At what biaxial strain in the (010) plane does the mean nearest-neighbour distance of WMoN2 (Pmm2) reach 2.2022 Å, within 0.0010 Å? We answer this with PBE calculations in GPAW. Runs are limited to 0, +1.5, +3 and +4.5 %, and no intermediate settings are available.

At 0 %, the starting point, the result is 2.1745 Å.
Physically, stretching a crystal usually moves its atoms apart. As the value so far is too low, the next run was made with +3 %, which yields 2.1918 Å.
A straight line through the last two runs reaches the target at about +4.8 %. The nearest available setting is +4.5 %, which gives 2.2016 Å.
The deviation from the target is now within the tolerance. In all, three runs were made.